For Hf2Ti3Mo3N8 (Pm), the pressure was sought at which the volume per atom equalled 10.763 Å³ to within 0.040 Å³. The volume per atom was calculated with SevenNet-l3i5 using SevenNet. Runs were possible only at the following settings: 0, 5, 10 and 15 GPa.

Starting at 15 GPa, the calculation gave a value of 10.021 Å³. The current value was too low, and because pressure lowers the volume per atom, the search turned to the side this implied. At 5 GPa the result was 10.482 Å³. A linear estimate from the last two runs placed the target near -1.1 GPa. The run was made at the closest available setting, 0 GPa, and gave 10.785 Å³. This value satisfied the tolerance set for the target, and the search finished after three runs in total.